It was to be found which of 14 crystals of space group I4/mmm reaches a mean nearest-neighbour distance of 2.73 Å, within 0.04 Å. For this, the candidates were calculated one at a time with PBE, using VASP.

Below, each candidate is given with its mean atomic mass, which was known in advance.

| candidate | mean atomic mass (u) |
|---|---|
| Cd2SnS3 | 73.28 |
| YScIn2N4 | 52.44 |
| ZrAu2 | 161.72 |
| Ba4ZrHfSn2O12 | 62.42 |
| Sn5Te4S | 113.60 |
| Sr2ZrO4 | 47.21 |
| Pt3As | 165.04 |
| Li2AgF3 | 29.79 |
| Ce2CoO4 | 57.60 |
| Co2NiAg | 71.11 |
| Re2MoO9 | 51.03 |
| Ba2RuO4 | 62.82 |
| Co3Ni2Si10 | 38.34 |
| Cd2Pt10AsP | 162.97 |

In the search, use was made of earlier results for crystals of space group I4/mmm, which show that a larger mean nearest-neighbour distance is mostly found together with a higher mean atomic mass. First, Li2AgF3 was calculated, with a result of 2.01 Å. Too low, so the search moved to a higher mean atomic mass, choosing Sn5Te4S at 113.60 u. It gave 3.07 Å. The last two results, joined by a straight line, reach the target at a mean atomic mass of about 86.72 u. The candidate nearest to this, Cd2SnS3 (73.28 u), gave 2.73 Å. The target of 2.73 Å is met within the tolerance, so this crystal is the one that was sought.